Adjustment of biaxial strain in the (0001) plane to meet a Fermi velocity specification for IrRu (P-3m1)

This memo reports a search for the biaxial strain in the (0001) plane at which IrRu (P-3m1) has a Fermi velocity of 5.823 ×10⁵ m/s, to within 0.010 ×10⁵ m/s. All runs use SCAN in VASP. Only the following settings can be checked: -3, -2, -1 and 0 %.

A first calculation at −2 % returns 5.763 ×10⁵ m/s. Since the value is too low and the direction is not yet known, a second run was made at 0 %. It gives 5.635 ×10⁵ m/s. Drawing a straight line through the last two results puts the target near −2.9 %. At −3 %, the nearest setting available, the result is 5.829 ×10⁵ m/s. The result meets the target (5.823 ×10⁵ m/s) within tolerance. Search complete.